Search over biaxial strain in the (100) plane for a chosen mean nearest-neighbour distance of HfPdSe4 (P2/m)

At which biaxial strain in the (100) plane does the mean nearest-neighbour distance of HfPdSe4 (P2/m) come to 2.597 Å, within 0.001 Å? This was determined from rev-vdW-DF2 calculations in VASP 6.6.1. It should be kept in mind that calculations are possible at 0, +1, +2 and +3 % and at no other settings.

At 0 %, a value of 2.588 Å is obtained. The value so far is too low. Since stretching a crystal usually moves its atoms apart, the next run uses +1 %, which gives 2.592 Å. From a straight line through the two most recent results, the target should be met near +2.2 %. The run was made at +2 %, the nearest possible setting, giving 2.597 Å. This falls within the tolerance, so the search is complete after three runs.

For reference, the complete set of runs is given below, in the order in which they were performed.

```json
[
  {"strain (%)": 0, "mean nearest-neighbour distance (Å)": 2.588},
  {"strain (%)": 1, "mean nearest-neighbour distance (Å)": 2.592},
  {"strain (%)": 2, "mean nearest-neighbour distance (Å)": 2.597}
]
```